The goal is to find, among 10 crystals that contain vanadium, one with a mean nearest-neighbour distance of 1.9932 Å ± 0.0200 Å. Each candidate is calculated with SevenNet-0 in SevenNet. For all candidates, the mean atomic mass is known in advance:

| candidate | mean atomic mass (u) |
|---|---|
| ZrVC2 (R-3m) | 41.55 |
| TiVO4 (I-4m2) | 27.13 |
| TaVW2 (Pmmm) | 149.89 |
| Hf2TaVO8 (Cmm2) | 59.74 |
| Li2VInO4 (P2/m) | 30.45 |
| V2CrFe (P4/mmm) | 52.43 |
| VGeO4 (Cmmm) | 31.26 |
| VW7N8 (P3m1) | 90.62 |
| Nb3VO8 (Cmmm) | 38.14 |
| V4FeS8 (F-43m) | 39.70 |

In earlier results for crystals that contain vanadium, the mean nearest-neighbour distance is mostly larger where the mean atomic mass is higher. The search relies on this within these crystals.

The search begins with VGeO4, whose mean nearest-neighbour distance is 1.9226 Å. The value falls short. ZrVC2, with a higher mean atomic mass of 41.55 u, is tried next and gives 2.1880 Å. That is too high, so a crystal with a lower mean atomic mass comes next: Nb3VO8 (Cmmm), with a mean atomic mass of 38.14 u. It gives 2.0278 Å. Status: no hit. The results collected so far and the search rule narrow the mean atomic mass of the wanted crystal to between 31.26 u and 38.14 u. None of the candidates not yet run lies inside this window. The closest value was 2.0278 Å, for Nb3VO8 (Cmmm).